Which of the crystals of four elements has the minimum direct gap we want

Out of 11 crystals of four elements, we look for one with a minimum direct gap of 2.00 eV, within 0.10 eV, and compute the minimum direct gap one candidate at a time with HSE06@PBE in GPAW. We don't relax the structures in these runs. That step uses PBEsol, a different method, and happens first.

We already know the mean atomic mass of every candidate, so we list it here:

```
candidate,structure,mean atomic mass (u)
SiGeN2O,Cc,28.9
YAl3Ga2N6,P3m1,32.8
MgCd2SeS2,Imm2,65.4
Li2TaNbO6,Pmm2,38.4
Cs4GeSnBr12,R-3m,93.4
ZrHfSi2O8,I-4m2,37.8
Y2TaNbO8,Pnc2,48.3
NbSi2BiO8,I-4m2,40.5
SiGe5Sn3C9,P31m,47.5
AlGaAg2O4,Pc,47.1
LiZr2SbO6,C2/m,40.7
```

Among crystals of four elements, a higher mean atomic mass mostly goes with a smaller minimum direct gap, judging by earlier results. That guides our choice here.

We try Li2TaNbO6 first and find 3.97 eV.

The result is above the target, so we go for a higher mean atomic mass. With MgCd2SeS2, at 65.4 u, we get 2.49 eV.

Since we're above the target, we try Cs4GeSnBr12, with its higher mean atomic mass of 93.4 u. It gives 2.02 eV.

So this is the crystal we are looking for, and we stop after three runs.